Target: a Young's modulus of 245.30 GPa ± 7.00 GPa, among 11 crystals of two elements. Each Young's modulus is calculated individually with PBE in the unnamed plane-wave code. The mean nearest-neighbour distance of each candidate is known from earlier calculations:

| candidate | structure | mean nearest-neighbour distance (Å) |
|---|---|---|
| Ti3Au | Cu3Au type | 2.8804 |
| CrH2 | fluorite | 1.7807 |
| TiAl | P4/mmm | 2.8246 |
| HfO2 | P2_1/c | 2.0865 |
| CO2 | P4_12_12 | 1.3761 |
| ScAg | CsCl type | 2.9766 |
| YHg | CsCl type | 3.2289 |
| GaP | zinc blende | 2.3842 |
| NbPb2 | P6_222 | 3.0269 |
| Na2Zn | I4/mcm | 3.0497 |
| ZrSi2 | Fddd | 2.6624 |

For crystals of two elements, earlier results link a larger mean nearest-neighbour distance to a lower Young's modulus in most cases. This trend guides which candidate is tried next.

The search begins with CO2, whose Young's modulus is 298.14 GPa.

That is too high, so a crystal with a larger mean nearest-neighbour distance comes next: CrH2, with a mean nearest-neighbour distance of 1.7807 Å. It gives 242.66 GPa.

It is the crystal that was looked for, found after two runs.